The aim is to find which of 12 crystals of four elements has a mean nearest-neighbour distance of 2.363 Å, within 0.040 Å. The mean nearest-neighbour distance is calculated with MACE-MPA-0 in MACE 0.3.16, one candidate at a time.

The following table gives the known mean atomic mass of every candidate.

```
candidate,mean atomic mass (u)
ScGaIn2O6 (R3),44
Na2Mn2BiAs (P4mm),73
AlGa4BN6 (P3m1),33
LaScAl2O6 (P4/nbm),33
CdHgC2O6 (R-3),43
AlGaB2N4 (Cm),22
MgZnPI (Pmm2),62
TiCu2AgMo (I4mm),76
NaLaHf2S6 (Amm2),71
HfTa8AlC6 (P-6m2),108
SrEuAl6Ru4 (P6/mmm),67
Co2IrRuSi8 (Pmmm),53
```

Earlier results for crystals of four elements indicate that the mean atomic mass and the mean nearest-neighbour distance mostly rise together. Candidates with a higher mean atomic mass are therefore expected to have a larger mean nearest-neighbour distance. The search begins with AlGa4BN6, and the calculation gives 1.846 Å. The value falls short of the target. The next choice is MgZnPI, which has a higher mean atomic mass of 62 u, and the calculation gives 2.495 Å. A linear estimate from the last two results suggests a mean atomic mass of roughly 56 u. The closest remaining candidate is Co2IrRuSi8 (53 u), which yields 2.351 Å. This crystal meets the target of 2.363 Å within the tolerance, and the search ends after three runs.